A crystal with an electron affinity of 1.40 eV, within a tolerance of 0.07 eV, is sought among 10 films that contain lanthanum. Calculations are performed one crystal at a time, with PBE in SIESTA 5.4.2. These calculations start from structures relaxed with a different method, PBEsol. The following values of band gap were taken from earlier calculations on the candidates.

\begin{tabular}{lrrr}
\hline
candidate & crystal structure & film & band gap (eV) \\
\hline
La4H3N3(100) & P2/m & 18.0 Å & 1.33 \\
NaLaS2(110) & I4\_1/amd & 4.1 Å & 3.00 \\
LaClO(100) & P4/nmm & 10.2 Å & 4.13 \\
La2ScAlO6(11-20) & R-3 & 5.6 Å & 3.96 \\
La2CdSnO6(001) & P2\_1/c & 6.0 Å & 2.25 \\
LaTaO4(010) & Cmc2\_1 & 22.0 Å & 3.24 \\
CsLaCdN2(100) & Cmc2\_1 & 7.4 Å & 0.38 \\
La2SO6(001) & C2/c & 4.0 Å & 4.78 \\
Ba2LaNbO6(010) & C2/m & 9.1 Å & 2.28 \\
KLaHf2O6(100) & I-42m & 8.5 Å & 3.62 \\
\hline
\end{tabular}

For films that contain lanthanum, earlier results indicate that the electron affinity is mostly smaller where the band gap is larger. The candidates are chosen on this basis.

Starting with LaClO(100), a value of 1.19 eV was obtained. To bring the value up, the next pick had a smaller band gap. It was KLaHf2O6(100), whose band gap was 3.62 eV, and the result was 1.99 eV. A straight line through the last two results put the target at a band gap of about 4.00 eV. Of the remaining candidates, La2ScAlO6(11-20) came nearest (3.96 eV) and gave 1.72 eV. After three runs, the search was concluded. According to the guiding rule and the values computed so far, a suitable crystal would be expected to have a band gap in the range from 3.96 eV to 4.13 eV. None of the remaining candidates lies in this range. Of the crystals examined, LaClO(100) came closest, with 1.19 eV.